Setting the transverse speed of sound of MgO (rock salt) by varying the pressure

We search for the pressure at which the transverse speed of sound of MgO (rock salt) equals 5.92 km/s within 0.01 km/s, using PBE in VASP. Runs can only be done at 0, 1.5, 3 and 4.5 GPa. Nothing in between is available.

Starting at 0 GPa, the calculation returns 5.87 km/s. Run 1 was at an end of the available range. The value was too low. The search continues on the one remaining side. Setting 1.5 GPa gives 5.93 km/s. This meets the tolerance, which ends the search after two runs.